## The volume per atom of Ti3Nb3Al2C4 (P-3m1) as a function of biaxial strain in the (0001) plane

The aim is to determine at which biaxial strain in the (0001) plane the volume per atom of Ti3Nb3Al2C4 (P-3m1) reaches 13.47 Å³, within 0.03 Å³. This is addressed with calculations at the r2SCAN level in VASP. Calculations are available only at -1, 0, +1 and +2 %.

The first run, at −1 %, gives 12.91 Å³. The value obtained so far is too low. Since stretching a crystal usually gives it more volume, the next setting is 0 %, which gives 13.09 Å³.

A straight line through the two most recent results suggests the target near +2.1 %. The closest available setting is at +2 %, and there the value is 13.46 Å³. The run at +2 %, giving 13.46 Å³, satisfies the target. The search is complete after three runs.